## Crystal selection by longitudinal speed of sound among crystals of space group R3m

This search determines which of 15 crystals of space group R3m reaches a longitudinal speed of sound of 3.3 km/s within 0.2 km/s. The longitudinal speed of sound is obtained with PET-OMAD-S in UPET, for one candidate per run.

Known values of mean atomic mass for all candidates:

```
candidate    mean atomic mass (u)
Al2NiCu                        44
Ge3Pb                         106
Ca4In4Sb3As                    88
In2SbAs                       107
Al3Ga2AsP4                     42
InCdAsS                        84
ZrVCN                          42
Y2ScAlN4                       38
BeHg3SeS3                      98
Si7Ge3Sn4                      64
NiS                            45
ZrHfRu2Sb2                    119
Sn4Se3S5                       73
Al7SbAs5P                      51
Ta3C2                         113
```

Among crystals of space group R3m, a higher mean atomic mass has mostly gone with a lower longitudinal speed of sound in earlier results. The next candidate is chosen on this basis. Run 1, Al3Ga2AsP4: 6.3 km/s. To lower the result, BeHg3SeS3 is chosen, whose mean atomic mass is higher (98 u). Its value is 3.3 km/s. The search is complete: the crystal sought has been identified after two runs.